### Selecting from crystals that contain platinum by bulk modulus

Task: find which of 8 crystals that contain platinum had a bulk modulus of 173 GPa, within 4 GPa. The bulk modulus was calculated with PET-OMat-S in UPET, one candidate at a time.

The volume per atom of each candidate was already known from earlier calculations:

| candidate | volume per atom (Å³) |
|---|---|
| TiAgPt2 (P4/mmm) | 15.925 |
| Ni5Pt2IrSi8 (Pm) | 13.273 |
| Pt2Bi3 (P6_3/mmc) | 25.535 |
| Co3PtSi8 (Pmmm) | 13.661 |
| NiCu3Pt2Ir3 (P31m) | 13.660 |
| YAlPt (P-62m) | 19.910 |
| CoCu2Pt2 (R3m) | 13.438 |
| AuPtGe5Sn3 (P1) | 21.467 |

For crystals that contain platinum, earlier results showed volume per atom and bulk modulus moving in opposite directions: where the volume per atom was larger, the bulk modulus was mostly lower. The candidates were chosen accordingly. A first calculation on NiCu3Pt2Ir3 gave a bulk modulus of 224 GPa. Result too high. Moved to a larger volume per atom with YAlPt (19.910 Å³): 106 GPa. From a straight line through the last two points, the target lay at a volume per atom of about 16.361 Å³. TiAgPt2, at 15.925 Å³, was the closest match left, and it gave 174 GPa. That matched the target of 173 GPa within the tolerance, and the search among crystals stopped here.